**Matching a target refractive index at 193 nm within crystals that contain oxygen**

The target is a refractive index at 193 nm of 1.920, within 0.070, among 14 crystals that contain oxygen. We evaluate the candidates singly with r2SCAN in VASP.

Earlier calculations give the minimum direct gap of each candidate, as the table lists.

\begin{tabular}{lrr}
\hline
candidate & structure & minimum direct gap (eV) \\
\hline
Ca3SnO & Pm-3m & 0.15 \\
YAlO3 & cubic perovskite & 4.04 \\
Li2TaBiO6 & R3 & 2.22 \\
V2MoO8 & Cmm2 & 1.60 \\
ScTaSn2O6 & Fm-3m & 2.22 \\
GeSnO3 & cubic perovskite & 2.74 \\
ZrSnPb2O6 & P4/mmm & 2.96 \\
LaSeO & Cmce & 1.74 \\
HfPbO3 & cubic perovskite & 2.93 \\
TiO2 & I4\_1/amd & 2.82 \\
Sr2ZrSnO6 & P4/mmm & 3.75 \\
LaGaO3 & cubic perovskite & 4.13 \\
Zr3HfO8 & I-42m & 4.76 \\
Ba2BiSbO6 & R-3 & 3.28 \\
\hline
\end{tabular}

The search draws on earlier results for crystals that contain oxygen, in which the refractive index at 193 nm is mostly higher where the minimum direct gap is larger.

1. The search starts with LaGaO3 and yields 2.549.
2. The result exceeds the target. We therefore pick ZrSnPb2O6, whose minimum direct gap is smaller at 2.96 eV, and obtain 2.370.
3. Since the value lies above the target, we choose a smaller minimum direct gap and calculate Li2TaBiO6 (2.22 eV), which gives 1.824.
4. The result falls short of the target. We therefore pick GeSnO3, whose minimum direct gap is larger at 2.74 eV, and obtain 0.885.
5. Against expectation from the minimum direct gap, the value for GeSnO3 lies further from the target. We carry on with the search. Since the value lies below the target, we choose a larger minimum direct gap and calculate HfPbO3 (2.93 eV), which gives 2.582.
6. Too high. The next candidate, TiO2, has a smaller minimum direct gap (2.82 eV) and yields 1.890.

With this result the search finds its crystal and stops after six runs.